Which of 12 crystals of space group Imm2 that contain sulfur has a band gap of 0.53 eV, within 0.10 eV? To answer this, we run r2SCAN calculations in VASP, one candidate at a time.

From earlier calculations, I already know the formation energy of every candidate:

```
candidate    formation energy (eV/atom)
ScGeBiTe2S2                     −0.6438
Zn2HgS3                         −0.7110
Zn2BeS3                         −1.0477
Mg2CdSe2S                       −1.2676
GaAsTeS2                        −0.1807
Cd5SeS4                         −0.7843
Cd2HgTe2S                       −0.4496
Hg3TeSeS                        −0.1899
Zn2CdHg2S5                      −0.6120
Hf2SeS                          −1.4983
GeBi2Te2S2                      −0.1477
Na2Bi2S3O                       −0.9111
```

For crystals of space group Imm2 that contain sulfur, earlier results link a higher formation energy to a smaller band gap in most cases, and this guides the choice.

The first candidate is Zn2BeS3, and its band gap is 3.52 eV. With the result above the target, we turn to a higher formation energy. The candidate GeBi2Te2S2 has a formation energy of −0.1477 eV/atom and gives 0.00 eV. A linear estimate from the last two results points to a formation energy of about −0.2832 eV/atom. Hg3TeSeS comes closest among those left, with −0.1899 eV/atom, and gives 0.00 eV. With the result below the target, we turn to a lower formation energy. The candidate Cd2HgTe2S has a formation energy of −0.4496 eV/atom and gives 0.47 eV. This matches 0.53 eV within the tolerance, so the search ends here after four runs.